Task: find the share of Se replaced by S at which the lattice parameter c of Cd4TeSe3 (Pmm2) reaches 5.93 Å, within 0.01 Å. We answer this with LDA calculations in CP2K. You can run the calculation at 0, 33.3, 66.7 and 100 %, but at no other setting.

The search starts at 66.7 %, with a result of 6.00 Å. The result is above the target. To find the direction, we run at 33.3 %. This gives 6.06 Å. The step made things worse. We switch to 100 %, on the other side. This gives 5.93 Å. The result is within the tolerance. The search is done.